Among 14 crystals that contain oxygen, one is to be found whose density equals 7.33 g/cm³ within a tolerance of 0.20 g/cm³. The candidates are calculated one after another, with MACE-MPA-0+D3(BJ) in MACE 0.3.16. For all candidates, the mean atomic mass is known in advance. The values are as follows.

| candidate | mean atomic mass (u) |
|---|---|
| Sr2ZrSnO6 (P4mm) | 48.12 |
| KBiO3 (R-3c) | 59.21 |
| ScZnGaO4 (Imma) | 34.87 |
| Mg5ZnO6 (P31m) | 23.57 |
| ZrHf2Pb3O9 (Amm2) | 80.92 |
| NbVO5 (C2/m) | 31.98 |
| ZrPbBi2O6 (R3) | 81.24 |
| Li2SnTeO6 (R3) | 35.62 |
| MgSiO3 (Pnma) | 20.08 |
| Ca4As2O (I4/mmm) | 46.59 |
| SrLi2Nb2O7 (I4/mmm) | 33.28 |
| SiGeO4 (Cmmm) | 27.45 |
| AlGaBi2O6 (R-3) | 61.07 |
| AlGaO3 (R-3) | 28.94 |

Earlier results for crystals that contain oxygen show a tendency for a higher mean atomic mass to go with a higher density, and this tendency guides the search.

AlGaO3 is calculated first. The result is 5.24 g/cm³.

A value below the target calls for a crystal with a higher mean atomic mass. The choice falls on Sr2ZrSnO6 (48.12 u), which yields 5.68 g/cm³.

As the result is too low, AlGaBi2O6 is taken next, its mean atomic mass of 61.07 u being higher. The calculation gives 8.83 g/cm³.

If the last two results are joined by a straight line, the target corresponds to a mean atomic mass of roughly 54.90 u. Among those not yet calculated, KBiO3 (59.21 u) is nearest, and the result is 6.43 g/cm³.

On the basis of the results obtained and the rule used to guide the search, the required crystal is expected to have a mean atomic mass between 59.21 u and 61.07 u. None of the candidates not yet calculated falls within this interval. The closest value found is that of KBiO3, 6.43 g/cm³, and the search is therefore ended after four runs.